At which biaxial strain in the (100) plane does the volume per atom of AlIn3AsN3 (Pm) come to 17.5 Å³, within 0.1 Å³? The search answers this with r2SCAN calculations in VASP. Calculations are available only at -2.4, -1.2, 0, +1.2 and +2.4 %.

Run 1 is at 0 % and gives 16.9 Å³. A result that is too low calls for a change of setting. The change is chosen because stretching a crystal usually gives it more volume. +1.2 % is taken next. It yields 17.2 Å³.

By a straight line through the last two results, the target lies at about +2.4 %. Of the available settings, +2.4 % is nearest. It yields 17.5 Å³. The result matches the target of 17.5 Å³ within the tolerance. No further run is needed.